Setting the density of ZrPb2 (P2_1/m) through the share of Zr replaced by Hf

Goal: the share of Zr replaced by Hf at which ZrPb2 (P2_1/m) has a density of 13.4 g/cm³, within 0.1 g/cm³. Calculations with PET-OMAD-S in UPET. Only 0, 25, 50, 75 and 100 % are available as settings.

The first setting, 75 %, gives 12.9 g/cm³. Too low. A second run at 25 % shows which way to go. It gives 11.8 g/cm³. By a linear estimate the target lies at about 98 %. Next run at 100 %, the nearest setting: 13.4 g/cm³. The target of 13.4 g/cm³ is met within tolerance, so the search stops here.